We are given 9 crystals of two elements and need one with an elastic constant C13 of 158.5 GPa, to within 5.0 GPa. Candidates are calculated one by one using AM05 in SIESTA. The volume per atom of each candidate is known from earlier calculations and is listed in the table below.

```
candidate	structure	volume per atom (Å³)
NaAg2	P6/mmm	19.1
As2O3	P-3m1	11.7
WN2	P6_3/mmc	9.4
AlNi	R-3m	12.2
HfO2	rutile	12.4
NbP	I4_1md	15.5
CdSe	wurtzite	29.0
GaN	wurtzite	11.5
Si3Sn	P-4m2	23.6
```

Here we rely on earlier results for crystals of two elements, in which a larger volume per atom mostly goes together with a lower elastic constant C13. Starting with WN2, the calculation gives an elastic constant C13 of 219.6 GPa. To bring the value down, NbP is calculated (volume per atom 15.5 Å³, larger): 137.2 GPa. The last two results, joined by a straight line, point to a volume per atom of about 13.9 Å³. Nearest among those left is HfO2 (12.4 Å³), which yields 155.8 GPa. So HfO2 is the answer, with 155.8 GPa, found after three runs.